Search among crystals that contain nitrogen for a target shear modulus

This entry searches 14 crystals that contain nitrogen for a shear modulus of 156.31 GPa within 5.00 GPa. Each candidate is calculated in turn with MACE-MPA-0 in MACE 0.3.16. For each candidate, the formation energy is known from earlier calculations:

| candidate | structure | formation energy (eV/atom) |
|---|---|---|
| La3ScN | Pm-3m | -0.513 |
| TiVN | P4/nmm | -1.207 |
| In3BN4 | P-43m | -0.011 |
| Sc2Ga2P3N | I4/mmm | -0.683 |
| AlGa2As2N | P3m1 | -0.312 |
| HfNb5N6 | P-31m | -1.070 |
| TaNb5N6 | P-6 | -0.976 |
| SiGe3Sn2N8 | C2/m | -0.044 |
| Si2SnN4 | P2_1/m | -0.648 |
| HfTa2NbN4 | P-6m2 | -1.272 |
| Zr3Ta5N8 | Amm2 | -1.303 |
| RbScFeN2 | P-4m2 | -0.538 |
| Ti5NbN6 | P-3m1 | -1.653 |
| TiTaWN3 | P-62c | -0.902 |

The candidates are crystals that contain nitrogen. Earlier results for crystals that contain nitrogen indicate that a higher formation energy mostly comes with a lower shear modulus, and this guides which candidate is tried.

The search begins with TiVN, whose shear modulus comes out at 118.81 GPa.

The result falls short of the target. Next is Ti5NbN6, whose formation energy is lower at -1.653 eV/atom, and it gives 155.72 GPa.

This crystal is the one that was looked for. No further candidates are checked.